The task is to find the share of Sb replaced by As at which the mean nearest-neighbour distance of Al3GaIn2Sb6 (Cm) reaches 2.69 Å, within 0.01 Å. We answer this with PBEsol calculations in VASP. Runs can only be done at the following settings: 0, 16.7, 66.7, 83.3 and 100 %.

The first run, at 100 %, gives 2.48 Å. The first run, at the outermost setting, gave a value that is too low. With that, the search can only move in one direction. Next comes 83.3 %, with a result of 2.50 Å. Since the last step went the right way without reaching the target, we try 66.7 %, further on, which gives 2.52 Å.

The last step went the right way but not far enough, so we go further, to 16.7 %. That gives 2.62 Å. We moved in the right direction but are not there yet. The next run, further on at 0 %, gives 2.68 Å. That falls within the tolerance, so the search is finished.